**Search among crystals of three elements for a prescribed Debye temperature**

The search concerns which of 15 crystals of three elements has a Debye temperature of 372.76 K to within 20.00 K. Candidates are evaluated one by one using MACE-MPA-0 in MACE 0.3.16. Below, the candidates are given with the mean nearest-neighbour distance known from earlier calculations.

```
candidate  structure  mean nearest-neighbour distance (Å)
NiPt3Si4        I4mm                                 2.40
Pd2SiGe       Pmc2_1                                 2.48
Al8CoCu3        C222                                 2.50
Ga2In3Sb5        R3m                                 2.76
Co2NiRh         Pmm2                                 2.52
SrCaCd2      Heusler                                 3.44
TaCo2Cu         P3m1                                 2.51
FeNi6Pt        Fm-3m                                 2.55
GaIn3P4         Pmm2                                 2.49
Co8Si7Ge          R3                                 2.32
TiTaSi2       P2_1/m                                 2.47
Si3SnO8         Immm                                 1.81
NiIrSi2         Pmm2                                 2.37
Sr3SiO          Imma                                 2.67
Al2CuAg          R3m                                 2.66
```

Among crystals of three elements, a lower Debye temperature has mostly been found together with a larger mean nearest-neighbour distance in earlier work. The selection is guided accordingly.

Pd2SiGe is calculated first and gives 325.73 K.

Since this result is too low, a crystal with a smaller mean nearest-neighbour distance is selected next: NiPt3Si4, with 2.40 Å, which gives 340.58 K.

The result lies below the target, and the next candidate is therefore NiIrSi2, whose mean nearest-neighbour distance is smaller at 2.37 Å. A value of 375.97 K is obtained.

This crystal is therefore the one sought, and the search was ended after three runs.